Search for the biaxial strain in the (100) plane that gives Ba3In2O6 (I4/mmm) a target volume per atom

At which biaxial strain in the (100) plane does Ba3In2O6 (I4/mmm) have a volume per atom of 16.67 Å³? A deviation of up to 0.02 Å³ is accepted. The search uses PBEsol calculations run in the unnamed code. Runs are possible only at the following settings: -2.4, -1.6, -0.8 and 0 %.

Run 1: 0 %. Result: 17.06 Å³. Status: the value is too high. Known relation: stretching a crystal usually gives it more volume. Next setting: −0.8 %. Result: 16.94 Å³. By a straight line through the last two points, the target lies near −2.60 %. −2.4 % is the nearest setting available. It yields 16.68 Å³. The condition is fulfilled. No further runs are needed.

The following table gives every run described so far. The rows follow the order in which the runs were made.

| strain (%) | volume per atom (Å³) |
|---|---|
| 0 | 17.06 |
| −0.8 | 16.94 |
| −2.4 | 16.68 |